The task is to find the pressure at which CsAu (CsCl type) has an elastic constant C11 of 28.5 GPa, within 0.9 GPa, using PBEsol in Quantum ESPRESSO. Calculations are available only at the following settings: 0, 1.5, 3 and 4.5 GPa.

Starting at 0 GPa, the value comes out as 22.4 GPa. Because the first setting lay at the limit of the range and the value came out too low, only one side is left to search. The run at 3 GPa gives 35.0 GPa. By a linear estimate, the target lies at about 1.5 GPa. The next run uses the nearest available setting, 1.5 GPa, and gives 28.8 GPa. The value falls inside the tolerance around the target, 28.5 GPa, and the search ends.